Candidates for a target maximum zone-centre phonon frequency without LO shift among crystals that contain sulfur

This memo records a search among 12 crystals that contain sulfur for a maximum zone-centre phonon frequency without LO shift of 275.72 cm⁻¹ within 10.00 cm⁻¹, calculating one candidate at a time with PBE in VASP 6.6.1. Candidate mean nearest-neighbour distances from earlier calculations are tabulated below.

| candidate | structure | mean nearest-neighbour distance (Å) |
|---|---|---|
| LaLuS3 | P3m1 | 2.75 |
| AgSbS2 | R3m | 2.58 |
| Lu2BeP2S | P-6m2 | 2.37 |
| Cd3SeS2 | P3m1 | 2.59 |
| Sn3SeS2 | P-3m1 | 2.95 |
| CuBiSCl2 | Cmcm | 2.56 |
| SnS2 | Pa-3 | 2.61 |
| Zn2SeS | P6_3mc | 2.39 |
| Ta2S5 | Cmmm | 2.39 |
| CuInS2 | P6_3/mmc | 2.27 |
| MgCuS2 | P-4m2 | 2.34 |
| ZnBeS2 | I-42d | 2.18 |

The choice of candidate follows a trend seen in earlier results for crystals that contain sulfur. There, a larger mean nearest-neighbour distance mostly comes with a lower maximum zone-centre phonon frequency without LO shift.

Candidate 1: CuInS2. Result: 422.52 cm⁻¹. Since the value exceeds the target, Zn2SeS is chosen next for its larger mean nearest-neighbour distance of 2.39 Å. Result: 317.57 cm⁻¹. The last value is too high. Moving to a larger mean nearest-neighbour distance, the next candidate is CuBiSCl2, with 2.56 Å. It gives 309.50 cm⁻¹. The result is above the target, so the next candidate has a larger mean nearest-neighbour distance: Cd3SeS2, at 2.59 Å. It gives 277.72 cm⁻¹. This crystal is the one sought. The search is complete.